Our question concerns GeO2 (rutile): for which strain along [100] under uniaxial stress is its uniaxial stress equal to -3.636 GPa, within a tolerance of 0.400 GPa? We answer it by calculation, using GPAW with PBEsol+D3(BJ). In the present case, a calculation can be run at -2, -1, +1 and +2 % only.

To begin with, we try +1 %, and the result is 1.710 GPa. The current value is too high. From physics we expect the following: more stretching needs more tensile stress. Following this, we continue with -1 % and obtain -1.683 GPa.

The last two runs define a straight line, which crosses the target at approximately -2.2 %. At the nearest available setting, -2 %, we obtain -3.542 GPa. The result meets the target of -3.636 GPa within the tolerance, and no further runs are needed.